Among 13 crystals that contain tin, the task is to identify a crystal whose volume per atom equals 19.937 Å³ within 0.700 Å³. Each candidate in turn is calculated with r2SCAN in VASP 6.6.1. The table below lists the candidates together with their mean atomic mass, which is already known.

```
candidate          mean atomic mass (u)
Si3Sn2 (C2/m)                        64
GeSnSb2Te4Se (Cm)                   114
InCuAg4Sn2 (Pm)                     106
Ga4SnSe7 (Pc)                        79
SnPb4Te3S2 (R-3m)                   139
Si3Ge3SnC (Pmm2)                     54
Ni3Sn (I4/mmm)                       74
CoCuAuSn (Pmmm)                     110
Ca2ZrSnO6 (I4/m)                     39
Si3Ge4Sn (Amm2)                      62
KAgSnF6 (F-43m)                      42
HfZn4SnO8 (P2/m)                     49
Cu2ZnSnSe4 (Amm2)                    78
```

Among crystals that contain tin, earlier results show that those with a higher mean atomic mass mostly also have a larger volume per atom. This trend guided the choice of candidates.

The first calculation is made for Si3Ge4Sn and gives 23.008 Å³. This is too high, so a crystal with a lower mean atomic mass is tried next: HfZn4SnO8, whose mean atomic mass is 49 u. It gives 11.637 Å³. The last two results define a straight line that reaches the target at a mean atomic mass of about 58 u. Of the candidates not yet calculated, Si3Ge3SnC (54 u) is closest, and its result is 19.375 Å³. The result agrees with the target of 19.937 Å³ within the tolerance, and the search among the crystals ends here.